## Finding the biaxial strain in the (0001) plane that gives GaIn2P3 (P3m1) a chosen band gap

This section finds the biaxial strain in the (0001) plane at which the band gap of GaIn2P3 (P3m1) comes to 0.275 eV, within 0.005 eV, using calculations with WC in FLEUR. All structures used here had previously been relaxed with PBE. Calculations are available only at -1, 0, +1 and +2 %.

A first run at -1 % yields 0.365 eV. The search began at the end of the range of settings, where the result came out too high. This leaves settings on one side only. With 0 % the calculation gives 0.328 eV. The last two runs, joined by a straight line, point to about +1.4 %. The nearest setting on offer is +1 %. It gives 0.296 eV. A linear estimate from the two latest runs gives about +1.7 %. Running at +2 %, the closest available setting, yields 0.273 eV. That is close enough to the target of 0.275 eV, and the search stops here.